# CdTe (zinc blende): setting the minimum direct gap through the choice of pressure

The aim was a minimum direct gap of 1.37 eV for CdTe (zinc blende), to within 0.02 eV, by adjusting the pressure. The calculations used LAK in VASP 6.6.1. No settings other than 0, 1.5, 3 and 4.5 GPa can be used for the runs.

At 1.5 GPa, the calculation gives 1.25 eV. Because the result is too low and the trend is not yet known, I ran a second calculation at 4.5 GPa. The result was 1.47 eV.

Drawing a straight line through the two most recent points puts the target near 3.1 GPa, so the next run is at 3 GPa, the closest setting available, and it yields 1.37 eV. That is close enough to the target of 1.37 eV, and the search concludes after three runs.